We ask at which pressure the lattice parameter a of OsO2 (rutile) reaches 4.4224 Å, within 0.0040 Å, and answer this with calculations using PBEsol in the unnamed plane-wave code. We restrict the runs to 0, 5, 10 and 15 GPa, and no intermediate settings are computed.

We begin at 0 GPa and obtain 4.4551 Å. The current result is too high, and pressure usually shortens the lattice parameters. The next run therefore uses 5 GPa and yields 4.4250 Å. With this result inside the tolerance, the search concludes.